**Screening crystals of space group I-4 for a target band gap**

Task: find which of 15 crystals of space group I-4 has a band gap of 1.3 eV, within 0.2 eV. Band gap is calculated one candidate at a time with HSE06@PBE in GPAW. All structures had been relaxed with PBEsol before these calculations. Each candidate's mean atomic mass is known in advance:

| candidate | mean atomic mass (u) |
|---|---|
| MgZnSi2As4 | 55.69 |
| LiZnPO4 | 23.90 |
| Ga4InAs5 | 76.83 |
| HfSi2SnO8 | 40.11 |
| LiLaMo2O8 | 38.81 |
| AlPS4 | 31.03 |
| BPO4 | 17.63 |
| Zn4SiSnO8 | 38.31 |
| In2CdS4 | 67.18 |
| Ge5SnN8 | 42.42 |
| KLi3H8N4 | 7.75 |
| GaCdSbS4 | 61.73 |
| AlGa4P5 | 46.07 |
| Mg2SiGeN4 | 25.67 |
| K2BaGeO4 | 44.02 |

The choice is guided by earlier results for crystals of space group I-4: where the mean atomic mass is higher, the band gap is mostly smaller.

The search starts with Zn4SiSnO8: band gap is 3.6 eV.

The value is too high. MgZnSi2As4, whose mean atomic mass is higher at 55.69 u, gives 1.8 eV.

A straight line through the last two results puts the target at a mean atomic mass of about 60.52 u. Closest among those left is GaCdSbS4 (61.73 u), which gives 1.3 eV.

That meets the target within the tolerance. This crystal is the one sought, and the search ends here.